# Mo2Te3Se (P3m1): adjusting biaxial strain in the (0001) plane to reach a set minimum direct gap

To find the biaxial strain in the (0001) plane at which the minimum direct gap of Mo2Te3Se (P3m1) comes to 1.349 eV within 0.010 eV, we ran HSE06 calculations in VASP. We did not relax the structures again. They had been relaxed earlier with rev-vdW-DF2. Runs were only possible at -1, -0.5, 0, +0.5 and +1 %.

Starting at 0 %, we obtained 1.244 eV. Too low. With only one point the direction was unclear, so we ran a second calculation at +1 %, which gave 1.150 eV. Drawing a straight line through the last two results put the target near -1.12 %. The closest setting we could use was -1 %. It gave 1.350 eV. This was close enough to 1.349 eV, which ended the search after three runs.